The lattice parameter a across crystals of space group P3m1 that contain sulfur and the search for a chosen value

Which of 12 crystals of space group P3m1 that contain sulfur reaches a lattice parameter a of 4.110 Å, within 0.020 Å? To answer this, the lattice parameter a is calculated with SevenNet-l3i5 in SevenNet, one candidate after another.

The search can draw on the mean atomic mass, known for every candidate and set out in the table below.

\begin{tabular}{lr}
\hline
candidate & mean atomic mass (u) \\
\hline
Zn2CdHg3S6 & 86.4 \\
YAgSO & 61.2 \\
Cd6TeSe2S3 & 88.0 \\
MgCd2Hg3S6 & 86.9 \\
Zn2Sn2SeS3 & 67.9 \\
LiAlS2 & 24.5 \\
LiGaS2 & 35.2 \\
Zn4TeSeS2 & 66.5 \\
Cd2Hg2SeS3 & 100.1 \\
NiCuSeS & 58.3 \\
Mn2Ni2Te2SeS & 74.2 \\
Mg5Hg3SeS7 & 64.2 \\
\hline
\end{tabular}

For crystals of space group P3m1 that contain sulfur, earlier results indicate that a higher mean atomic mass mostly comes with a larger lattice parameter a. This relation is used to direct the search. Starting with Mn2Ni2Te2SeS, the calculation gives a lattice parameter a of 3.973 Å. With the value too low, the next choice is MgCd2Hg3S6, which has a higher mean atomic mass of 86.9 u and gives 4.201 Å. A linear estimate based on the last two results suggests a mean atomic mass of about 81.8 u. Of the remaining crystals, Zn2CdHg3S6 (86.4 u) lies nearest to this, and its result is 4.098 Å. With this result, the crystal in question is identified as the one that was sought, after three runs in total.